The aim was to find the biaxial strain in the (0001) plane that brings the band gap of AlGa3O6 (R3) to 2.4 eV, within 0.1 eV. The calculations used PBE in VASP 6.6.1. The accessible settings are restricted to 0, +1.5, +3 and +4.5 %.

At +1.5 %, the first calculation gave 2.7 eV.

The value was too high, but one run cannot show the direction. We therefore ran a second calculation at +4.5 % and obtained 2.1 eV.

The last two runs define a straight line that meets the target at roughly +3.0 %. The nearest setting we could use was +3 %, and it gave 2.4 eV.

This lies within the tolerance of the target value. No further runs are needed.